Using SevenNet-l3i5 in SevenNet 0.13.0, we search for the biaxial strain in the (0001) plane at which the mean nearest-neighbour distance of LiFe6Ge3Sn (R3m) comes to 2.468 Å, allowing a deviation of 0.001 Å. Our calculations admit no settings other than -2.4, -1.6, -0.8 and 0 %.

At 0 %, the starting point, the calculation yields 2.477 Å.

The value so far is too high. Since stretching a crystal usually moves its atoms apart, the next run moves to -1.6 %, which gives 2.472 Å.

A linear estimate from the last two runs places the target near -2.88 %. We run at -2.4 %, the closest available setting, and obtain 2.468 Å.

This lies within the tolerance, and the search ends after three runs.

The following table lists every run described above, in the order in which it was made.

```
strain (%)	mean nearest-neighbour distance (Å)
0	2.477
-1.6	2.472
-2.4	2.468
```